The task was to find the thickness of a film with (0001) faces at which the band gap of SiO2 (P3_121) reached 3.735 eV, within 0.008 eV. This was answered with calculations using PBEsol in VASP. Only the settings 7.3, 9.1, 10.9 and 12.7 Å were accessible to the calculations.

The search began with a run at 9.1 Å and a result of 3.669 eV.

The value was below the target. Since a single run gave no direction, we tried 12.7 Å next, which gave 3.735 eV.

This was within the tolerance, and the search ended there.